We search 13 gallium-doped crystals that contain sulfur for one with a substitution energy of 1.2 eV, within 0.1 eV, and calculate each candidate in turn with PBE in GPAW. For each candidate, we already know the change in volume per atom from previous calculations. The table collects these values.

| candidate | crystal structure | defect | change in volume (%) |
|---|---|---|---|
| Zn6TeS5 | Cm | Ga-doped, cell of 24 atoms | 2.06 |
| ZnCd3Se2S2 | Pm | Ga-doped, cell of 32 atoms | -0.12 |
| Ti2CuS4 | spinel | Ga-doped, cell of 28 atoms | 1.20 |
| ZnCd2S3 | P3m1 | Ga-doped, cell of 24 atoms | 1.79 |
| Cd3Se2S | P-3m1 | Ga-doped, cell of 24 atoms | -0.98 |
| Zn2SeS | P6_3mc | Ga-doped, cell of 32 atoms | 1.49 |
| Zn6SeS5 | P3m1 | Ga-doped, cell of 36 atoms | 1.31 |
| Li2AlInS4 | I-4 | Ga-doped, cell of 32 atoms | -1.48 |
| AlCuS2 | I-42d | Ga-doped, cell of 32 atoms | 0.36 |
| Sn4SeS7 | R3m | Ga-doped, cell of 24 atoms | -2.09 |
| Cu2ZnSnS4 | I-4 | Ga-doped, cell of 32 atoms | -1.59 |
| Cd3SeS2 | P3m1 | Ga-doped, cell of 36 atoms | -0.15 |
| ZnCdSeS | P3m1 | Ga-doped, cell of 32 atoms | -0.25 |

We choose candidates using a trend from earlier results for gallium-doped crystals that contain sulfur: where the change in volume per atom is larger, the substitution energy is mostly higher. First comes Ga-doped ZnCd3Se2S2, with a result of 0.8 eV. We need a higher result, so we take Ga-doped AlCuS2, with a larger change in volume per atom of 0.36 %. The calculation gives 1.0 eV. From the last two points, a straight line gave about 0.84 % for the change in volume per atom at the target. Ga-doped Ti2CuS4, with 1.20 %, was nearest among those left and gave 0.1 eV. Ga-doped Ti2CuS4 moves the result away from the target, which shows the limits of the change in volume per atom as a guide. We need a higher result, so we take Ga-doped Zn6TeS5, with a larger change in volume per atom of 2.06 %. The calculation gives 1.2 eV. This is the crystal we look for, and no further candidates are needed.